### Finding a target density for TiCo2Ir (P4/mmm) by varying the biaxial strain in the (110) plane

Using PBEsol in CP2K, we calculate the density of TiCo2Ir (P4/mmm) at several settings of the biaxial strain in the (110) plane, looking for the one that gives 12.22 g/cm³ within 0.02 g/cm³. Runs are available at -1, -0.5, 0, +0.5 and +1 % and at no other settings.

We start at 0 % and get 12.29 g/cm³.

It helps to recall that stretching a crystal usually lowers its density. With the value too high, this points us toward +1 %, which gives 12.12 g/cm³.

A linear estimate from the last two runs points to about +0.41 %. The nearest setting available is +0.5 %, and there the result is 12.21 g/cm³.

This is within the tolerance of the target, so the search ends here after three runs.